This section describes a search for the biaxial strain in the (010) plane that brings the in-plane stress of B6PN5 (Cm) to 7.8 GPa, within 2.0 GPa. All runs use r2SCAN in VASP. The set of admissible settings is restricted to -2, -1, +1 and +2 %.

Starting at -2 %, the value obtained is -18.5 GPa. At this stage the result is too low. It is known that more stretching needs more tensile stress. The search therefore moves to +1 %, where the calculated value is 8.1 GPa. The result at +1 %, 8.1 GPa, lies within the tolerance, and the search ends after two runs. The setting at which the value would equal 7.8 GPa exactly is, by interpolation, about +0.97 %.